The aim was to find, among 8 films that contain tantalum, one whose minimum direct gap is 3.4 eV to within 0.1 eV. I used PBE in SIESTA 5.4.2 and calculated one candidate at a time. Values of the mean nearest-neighbour distance from earlier calculations are available for all candidates. They are listed here.

| candidate | crystal structure | film | mean nearest-neighbour distance (Å) |
|---|---|---|---|
| Ta3In3Se4O8(001) | – | 8 Å, Se at the surface | 2.114 |
| LiTaO3(11-20) | R3c | 10.3 Å | 1.910 |
| TaInO4(001) | – | 8 Å, O at the surface | 1.946 |
| Ta2O5(010) | Cmmm | 6.5 Å | 1.937 |
| BaTa2O6(100) | Pbam | 9.1 Å | 2.008 |
| Ta2ZnO6(001) | C2 | 5.8 Å | 1.865 |
| TaAlO4(001) | C2/m | 6.2 Å | 1.882 |
| Ba2LaTaO6(010) | C2/m | 9.1 Å | 2.171 |

I relied on a trend seen in earlier results for films that contain tantalum: where the mean nearest-neighbour distance is larger, the minimum direct gap mostly falls. My first calculation was for TaAlO4(001). The result is 4.3 eV. Since the result is too high, the next candidate has a larger mean nearest-neighbour distance. I chose TaInO4(001) (1.946 Å), which gives 2.3 eV. A straight line through the last two results puts the target at a mean nearest-neighbour distance of about 1.911 Å. Of the remaining candidates, LiTaO3(11-20) comes closest (1.910 Å), and it gives 3.4 eV. So this is the crystal that the search was meant to find, reached after three runs.